Finding the strain along [0001] under uniaxial stress at which the minimum direct gap of Al3AsP2 (P3m1) is 2.10 eV, within 0.01 eV, took several PBE calculations in PySCF 2.15.1, which I describe below. Runs are possible only at -3.6, -2.4, -1.2 and 0 %, so that is the set of settings to choose from.

To begin with I tried 0 %, which gave 2.35 eV. With the first run at the very end of the range and its value too high, there was just one direction left to go. -2.4 % came next and gave 2.27 eV.

Since the last step helped but did not go far enough, I pushed on to -3.6 %, where the result was 2.10 eV. Since this lies within the tolerance, the search was complete after three runs.